# Finding the pressure at which Ga2In3AsP4 (R3m) reaches the wanted lattice parameter a

The task is to find the pressure giving Ga2In3AsP4 (R3m) a lattice parameter a of 3.997 Å, to within 0.007 Å. Runs are done with MACE-MPA-0 in MACE 0.3.16. Runs are possible only at 0, 2, 4 and 8 GPa.

At 0 GPa, the first run gives 4.134 Å. It is known that pressure usually shortens the lattice parameters. With the value too high, the next setting is 2 GPa, and it gives 4.094 Å.

A straight line through the last two results meets the target at about 6.9 GPa, so we run at the nearest available setting, 8 GPa, and get 3.996 Å. This is within tolerance of the target, so the search ends.